# Candidate search for a given band gap among crystals of two elements

Which of 14 crystals of two elements has a band gap of 1.702 eV, within 0.200 eV? The band gap is calculated with r2SCAN in Quantum ESPRESSO 7.5 for one candidate at a time. Structures: relaxed with PBE prior to these calculations. The table lists the mean atomic mass of each candidate, known beforehand.

| candidate | structure | mean atomic mass (u) |
|---|---|---|
| Ti5Nb | Pmmm | 55.37 |
| Hf8O13 | R-3 | 77.90 |
| TaV | Cmmm | 115.95 |
| LiAg2 | CdI2 type | 74.23 |
| SiO2 | C2/c | 20.03 |
| LiCl | wurtzite | 21.20 |
| CuIr | P4/mmm | 127.88 |
| TiO2 | P3_121 | 26.62 |
| HfO2 | P4_2/nmc | 70.16 |
| BP | wurtzite | 20.89 |
| V3Pt | Pm-3n | 86.98 |
| KS | P-62m | 35.58 |
| NbW | Cmmm | 138.37 |
| Cs2O | R-3m | 93.94 |

Earlier results for crystals of two elements show that those with a higher mean atomic mass mostly have a smaller band gap. This guides the choice of candidates.

First candidate: Ti5Nb. Its band gap is 0.000 eV. Below target. TiO2, whose mean atomic mass is lower at 26.62 u, gives 3.928 eV. Linear estimate: target at mean atomic mass ≈ 42.91 u. The closest remaining candidate, KS at 35.58 u, gives 1.734 eV. This is the crystal that was sought. The search ends.